Finding the pressure at which TiWN2 (R-3m) reaches a target lattice parameter a

For TiWN2 (R-3m), we look for the pressure that gives a lattice parameter a of 3.0005 Å within 0.0006 Å. Each run is a calculation with PET-OMAD-S in UPET. Only the settings 0, 1.5, 3 and 4.5 GPa can be used in the calculations.

We begin at 0 GPa and obtain 3.0051 Å.

It is known that pressure usually shortens the lattice parameters. With the present value too high, the search therefore continues with 1.5 GPa, and the result is 3.0005 Å.

Since this is within the tolerance, the search is complete.